### Finding the thickness of a film with (001) faces at which MgO (rock salt) reaches a set electron affinity

This search finds the thickness of a film with (001) faces that gives MgO (rock salt) an electron affinity of 1.254 eV, within 0.010 eV. Each run is an r2SCAN calculation in VASP 6.6.1. The geometries used here were relaxed with PBE in an earlier step. The accessible settings are limited to 4.2, 8.5, 12.7 and 17 Å.

Run one, at 8.5 Å: 1.332 eV. One run cannot show the direction for a value above the target. A run at 12.7 Å is added and gives 1.250 eV. That result meets the target of 1.254 eV within the tolerance. The search stops after two runs.